Strain along [0001] under uniaxial stress required for a given density of Bi7Sb (R3m)

At what strain along [0001] under uniaxial stress does the density of Bi7Sb (R3m) equal 9.002 g/cm³ to within 0.010 g/cm³? This is determined by r2SCAN calculations in VASP 6.6.1. Calculations are available only at the following settings: -2, -1, 0, +1 and +2 %.

The search begins at 0 %, where the value obtained is 9.114 g/cm³. The setting +1 % is chosen next, since the value so far is too high and stretching a crystal usually lowers its density. The calculation at +1 % gives 9.057 g/cm³.

From the last two runs a linear estimate gives about +2.0 %, so the next run is at +2 %, the nearest setting to it. It returns 9.005 g/cm³. The result lies within the tolerance, so the search ends here.